At which biaxial strain in the (001) plane does the density of FeCoNiPt (Pmmm) reach 12.177 g/cm³, within 0.030 g/cm³? We answer this with PBE calculations in VASP 6.6.1. Runs are restricted to -2, -1, 0, +1 and +2 %, and no other settings can be requested.

We start at 0 % and obtain 12.287 g/cm³.
The current result is too high, and stretching a crystal usually lowers its density. The search therefore moves to +1 % and obtains 12.164 g/cm³.
The result lies within the tolerance, and the search ends after two runs.